Which of 14 crystals of four elements has an effective electron mass of 2.18 mₑ, within 0.02 mₑ? Candidates are run in turn with MS2 in VASP 6.6.1. The crystal structures were relaxed with r2SCAN beforehand. The candidates and their band gaps, as obtained in earlier calculations, are listed here.

| candidate | structure | band gap (eV) |
|---|---|---|
| La2YAlO6 | R-3 | 4.7 |
| La2AlInO6 | R-3 | 4.6 |
| RbSn2N3O12 | R-3 | 3.2 |
| BaSrHf2O6 | P4/mmm | 3.9 |
| LaTiNO2 | Pmma | 1.1 |
| AlGa2In2P5 | R3m | 1.3 |
| RbSn2Sb3O12 | R-3 | 2.2 |
| Zn4Te2SeS | P3m1 | 0.6 |
| RbSn2P3O12 | R-3 | 4.3 |
| RbSn2As3O12 | R-3 | 3.1 |
| SiGeSn2O8 | I-4 | 2.1 |
| LaYSc2O6 | P4/mmm | 2.9 |
| Mg6Te4SeS | C222 | 2.7 |
| MgCd6Te6Se | Cm | 1.1 |

Among crystals of four elements, a larger band gap has mostly gone with a larger effective electron mass in earlier results, and the search uses this to choose the next candidate.

The first candidate is Zn4Te2SeS. Its effective electron mass comes out as 0.14 mₑ. This is too low, so a crystal with a larger band gap is next: La2YAlO6, with 4.7 eV. It gives 2.18 mₑ. This crystal meets the target, and no further candidates need to be checked.